Target: a reflectance at 589 nm of 17.08 % ± 0.10 % for Ga2TeSeS (Cc). Runs with r2SCAN (shifted to the HSE12 gap) in VASP vary the share of Ga replaced by Al until the target is met. Runs are possible only at 0, 25, 50, 75 and 100 %.

Starting at 50 %, the calculation returns 18.15 %. This exceeds the target, but one result cannot say which way to move. A second run at 75 % gives 17.44 %.

The last step helped but did not go far enough. We push on to 100 %, which gives 17.14 %. The result is close enough to the target of 17.08 %. The search stops here.